Biaxial strain in the (001) plane as a handle on the strain normal to the plane of Al3NiRu2 (Cmmm)

Let's find, for Al3NiRu2 (Cmmm), the biaxial strain in the (001) plane at which the strain normal to the plane is -1.076 %, allowing 0.100 % either way. The calculations are done with PBEsol in Quantum ESPRESSO. Our options for the calculation are -1.5, -0.75, +0.75 and +1.5 %. Any answer has to be one of these.

First we try +0.75 %, which gives -0.545 %.

With the value too high, and given that a crystal that is stretched in a plane usually gets thinner across it, the next setting to try is +1.5 %. It gives -1.062 %.

Here the result is inside the tolerance, and the search is done after two runs.